The question for SnSe2 (P6_3mc) is at which biaxial strain in the (0001) plane its mean nearest-neighbour distance reaches 2.7003 Å, within 0.0020 Å. We are answering it with PBE+D3(BJ) calculations in VASP. Runs are only possible at -4.5, -3, -1.5 and 0 %.

The first run, at 0 %, gives 2.7318 Å. So far the result is too high. Since stretching a crystal usually moves its atoms apart, we moved to -3 % next, and that gave 2.7005 Å. We are now within the tolerance of the target, so no further runs are needed. In total the search took two runs.